## Tuning the volume per atom of LiAlO2 (R-3m) by varying the pressure

The task is to find the pressure at which LiAlO2 (R-3m) has a volume per atom of 7.876 Å³, within 0.009 Å³. For this, calculations are made with rigid-ion Morse in LAMMPS 22 Jul 2025. Calculations can be run only at the following settings: 0, 1.5, 3 and 4.5 GPa.

To begin with, a calculation is made at 0 GPa. It gives 7.944 Å³. A value that is too high has been obtained. As pressure lowers the volume per atom, the next run is made at 3 GPa. This run yields 7.819 Å³. A straight line through the last two runs reaches the target at about 1.6 GPa. The nearest setting available is 1.5 GPa, where 7.880 Å³ is obtained. The result is close enough to the target, 7.876 Å³, and no further runs are needed. In total, three runs were made.